We search for the biaxial strain in the (010) plane that sets the volume per atom of Ti2Ni2SiGe (P2_1/m) to 13.253 Å³ within 0.010 Å³. Each run uses r2SCAN in VASP. Calculations are available only at -1, -0.5, 0, +0.5 and +1 %.

We begin with -0.5 %, which gives 13.283 Å³.

The current result is too high. It is known that stretching a crystal usually gives it more volume. This points to -1 %, which yields 13.210 Å³.

Between -1 % and -0.5 %, two neighbouring settings, the result passes the target of 13.253 Å³. Both results lie outside the tolerance. With 13.283 Å³, -0.5 % is the closer of the two. The target would be reached at roughly -0.71 % on a straight line.